## Finding the biaxial strain in the (001) plane that gives Al3In5AsP7 (Cm) a chosen volume per atom

For Al3In5AsP7 (Cm) we are looking for the biaxial strain in the (001) plane that gives a volume per atom of 24.304 Å³, with a tolerance of 0.060 Å³. The calculations use PBEsol in VASP. The settings we can run are -3, -1.5, 0, +1.5 and +3 %, and those are the only ones available to us.

At 0 %, our first calculation comes out at 23.703 Å³. The result is too low. It helps to recall that stretching a crystal usually gives it more volume. Following that, we try +3 %, which gives 24.287 Å³. Close enough, so no further runs are needed.